### SrNb3C6 (R3m): solving for the share of Nb replaced by Ta at a given formation energy

Target: a formation energy of 0.093 eV/atom for SrNb3C6 (R3m), give or take 0.003 eV/atom. The setting to find is the share of Nb replaced by Ta. Calculations are done with PBE in GPAW. The available settings are 0, 33.3, 66.7 and 100 %. There are no runs at any other setting.

We start at 100 %. That gives 0.130 eV/atom.
Too high at an extreme setting means the search can only move one way. The next run uses 33.3 % and returns 0.098 eV/atom.
The last step helped but fell short, so 0 % next. It gives 0.084 eV/atom.
Between 0 % and 33.3 % there is no further setting, and the target of 0.093 eV/atom lies between their results. Neither is close enough. The nearest is 33.3 % with 0.098 eV/atom, and a straight line through the two results crosses 0.093 eV/atom at about 21 %.